**Finding the biaxial strain in its plane at which In2SeS (single layer) reaches a target band gap**

For In2SeS (single layer), we searched for the biaxial strain in its plane yielding a band gap of 1.86 eV within 0.02 eV, with each run calculated at the PBEsol level in GPAW 26.7.0. Runs can be carried out only at -1.2, 0, +1.2 and +2.4 %, with no intermediate settings.

At 0 %, the initial run returns 1.79 eV.

Being too low, this value called for a second run to establish the direction, and at -1.2 % we find 1.90 eV.

Neither -1.2 % nor 0 %, which are adjacent among the available settings, brings the result within the tolerance, even though the target of 1.86 eV lies between their results. The closest is -1.2 %, with 1.90 eV. On a straight line between the two results, the target would be reached at about -0.8 %.